The question addressed was which of 14 crystals with the zinc-blende structure would have a band gap of 0.55 eV with a tolerance of 0.10 eV. Calculations with PBE in Elk were performed on one candidate at a time. The calculations used structures that had previously been relaxed with PBEsol.

The table below gives the known mean atomic mass of each candidate.

| candidate | mean atomic mass (u) |
|---|---|
| SiC | 20.05 |
| AlSb | 74.37 |
| PtGe | 133.86 |
| AuS | 114.52 |
| GePb | 139.91 |
| BAs | 42.87 |
| BSb | 66.28 |
| MgS | 28.18 |
| VN | 32.47 |
| BP | 20.89 |
| SiSn | 73.40 |
| CdSe | 95.69 |
| HfN | 96.25 |
| BN | 12.41 |

The choice of candidates was guided by earlier results for crystals with the zinc-blende structure, in which the band gap was mostly smaller where the mean atomic mass was higher.

The first candidate was MgS, whose band gap came out as 3.49 eV. To lower the result, a candidate with a higher mean atomic mass was selected, namely AuS (114.52 u). It gave 0.00 eV. By a linear estimate from the two latest results, the target corresponds to a mean atomic mass of about 100.91 u. The closest remaining candidate, HfN at 96.25 u, yielded 0.00 eV. As the value fell short of the target, the next candidate was AlSb, whose mean atomic mass was lower at 74.37 u. The result was 1.23 eV. A linear estimate based on the last two results gave a mean atomic mass of about 86.47 u. The candidate CdSe, with 95.69 u, was closest and resulted in 0.60 eV. This crystal satisfied the requirement of 0.55 eV, and the search closed after five runs.